Target: a band gap of 1.274 eV within 0.070 eV, among 11 crystals of three elements. Each candidate is calculated in turn with revPBE in FLEUR. The structures used had been relaxed with PBE. Known mean atomic mass of each candidate:

| candidate | mean atomic mass (u) |
|---|---|
| CoPtO2 (R-3m) | 71.50 |
| MgAgF3 (cubic perovskite) | 37.83 |
| Rb2Sn2O3 (R-3m) | 65.19 |
| CaZnO2 (P-6m2) | 34.36 |
| GaAuTe2 (I4/mcm) | 130.47 |
| CoNiSi (half-Heusler) | 48.57 |
| Mn2PdPt (P4/mmm) | 102.84 |
| HfGeO4 (P-4m2) | 52.52 |
| MgZnO2 (P3m1) | 30.42 |
| MnCdS2 (R3m) | 57.87 |
| BaTiO3 (P4mm) | 46.64 |

Among crystals of three elements, those with a higher mean atomic mass have mostly had a smaller band gap in earlier results, which guides the search.

BaTiO3 first. Its band gap comes out as 1.839 eV. Above the target, so a higher mean atomic mass is tried next. Rb2Sn2O3, at 65.19 u, gives 1.310 eV. Match found after two runs: this crystal meets 1.274 eV within tolerance.